Task: among 10 films with (001) faces that contain germanium, find one with a surface energy of 1.175 J/m², within 0.020 J/m². Each candidate is calculated separately with SevenNet-0 in SevenNet 0.13.0. Known from earlier calculations, the mean nearest-neighbour distance of each candidate is given in the following table.

```
candidate	crystal structure	film	mean nearest-neighbour distance (Å)
Co2SiGe(001)	P2_1	9.0 Å	2.305
NiRuSiGe(001)	P2_1/m	6.5 Å	2.363
W2MoSiGe5(001)	C2	13.5 Å	2.572
PdGe(001)	Pnma	9.3 Å	2.524
Ni2SiGe(001)	P2_1/m	17.0 Å	2.326
FeGe(001)	P2_13	6.9 Å	2.400
NiPd2IrGe2(001)	P-4m2	6.4 Å	2.594
RuGe(001)	P2_13	9.8 Å	2.480
MoSiGe(001)	Cmcm	4.6 Å	2.491
Cr2MoGe6(001)	C222	13.4 Å	2.569
```

The choice is guided by earlier results for films with (001) faces that contain germanium, where a lower surface energy is mostly found together with a larger mean nearest-neighbour distance. Starting with MoSiGe(001), the result is 0.945 J/m². Since the result is too low, we pick a crystal with a smaller mean nearest-neighbour distance, namely FeGe(001) (2.400 Å), and get 1.253 J/m². The result is too high, so the search moves to a larger mean nearest-neighbour distance. For RuGe(001), with 2.480 Å, the value is 1.179 J/m². The search among the candidates therefore ends with this crystal, whose result lies within the tolerance.